Here's the question. We have 11 crystals of space group Pnma. Which one has a volume per atom of 11.070 Å³, within 0.500 Å³? We calculate the volume per atom with PET-OMat-S in UPET 0.3.1, one candidate at a time.

What we know going in is the mean atomic mass of every candidate:

| candidate | mean atomic mass (u) |
|---|---|
| MoGe2 | 80 |
| ZnSnO3 | 46 |
| AgTe | 118 |
| IrSi | 110 |
| Pt2Ge3 | 122 |
| NaHfCuSe3 | 84 |
| CrInO3 | 43 |
| LaPtSn | 151 |
| RhSi | 65 |
| CoSi | 44 |
| CoPdAs | 80 |

Here is a useful trend. Among crystals of space group Pnma, when the mean atomic mass is higher, the volume per atom is mostly larger too. Earlier results show this. We follow it.

1. For MoGe2, the volume per atom is 16.137 Å³. That's our starting point.
2. Above target. Next is ZnSnO3, whose mean atomic mass is lower, at 46 u. We get 11.502 Å³.

Good. This is the crystal we wanted.